At what biaxial strain in the (100) plane does the strain normal to the plane of Li2TeO3 (Cc) come to 0.5 %, within a tolerance of 0.1 %? Calculations with LDA in VASP 6.6.1 are used to find out. Calculations for this entry are available only at -1, -0.5, +0.5 and +1 %.

The opening run is made at +1 % and comes out at -0.7 %.
So far the result is too low. It is known that a crystal that is stretched in a plane usually gets thinner across it, so -0.5 % is the natural next step, and it gives 0.6 %.
The value is close enough to the target of 0.5 %, which ends the search after two runs.
By interpolation, a setting of about -0.385 % would give exactly 0.5 %.